Here I look among 10 aluminium-doped crystals that contain oxygen for one with a maximum gap near the Fermi level of 1.20 eV within 0.10 eV, calculating each candidate in turn with PBEsol in the unnamed plane-wave code.

From earlier calculations, the candidates have the following changes in volume per atom.

\begin{tabular}{lrrr}
\hline
candidate & crystal structure & defect & change in volume (\%) \\
\hline
GeSnO4 & Pc & Al-doped, cell of 24 atoms & 4.940 \\
GaCuO2 & Pna2\_1 & Al-doped, cell of 32 atoms & -0.674 \\
Ti3PbO8 & Cmmm & Al-doped, cell of 48 atoms & -2.624 \\
CaZnO2 & P-4m2 & Al-doped, cell of 32 atoms & 9.757 \\
Zn2PHO5 & P-1 & Al-doped, cell of 36 atoms & 1.423 \\
MgZn3O4 & Pm & Al-doped, cell of 32 atoms & 0.057 \\
MgZnSiO4 & Imma & Al-doped, cell of 56 atoms & 0.254 \\
Mg2ZnO3 & P2/m & Al-doped, cell of 48 atoms & 0.717 \\
Si3CO8 & C2 & Al-doped, cell of 48 atoms & 1.640 \\
BaNi2As2O8 & R-3 & Al-doped, cell of 52 atoms & 0.306 \\
\hline
\end{tabular}

I choose using a trend from earlier results for aluminium-doped crystals that contain oxygen: where the change in volume per atom is larger, the maximum gap near the Fermi level is mostly larger as well.

I start with Al-doped Si3CO8, whose maximum gap near the Fermi level comes out as 5.67 eV.

To bring the value down I need a smaller change in volume per atom, so I calculate Al-doped Ti3PbO8 (−2.624 %) and find 1.05 eV.

The result is below the target. Next I try Al-doped GaCuO2, whose change in volume per atom is larger (−0.674 %), and obtain 0.22 eV.

This is against the rule of thumb: Al-doped GaCuO2 lies further from the target. Other factors besides the change in volume per atom matter, so I keep searching. Since that falls short, I pick Al-doped Zn2PHO5, with the larger change in volume per atom of 1.423 %. Its result is 3.37 eV.

The straight line through the last two results crosses the target at a change in volume per atom of about −0.022 %. I therefore calculate Al-doped MgZn3O4 (0.057 %), which gives 1.24 eV.

The result is within the tolerance, so this is the crystal I wanted.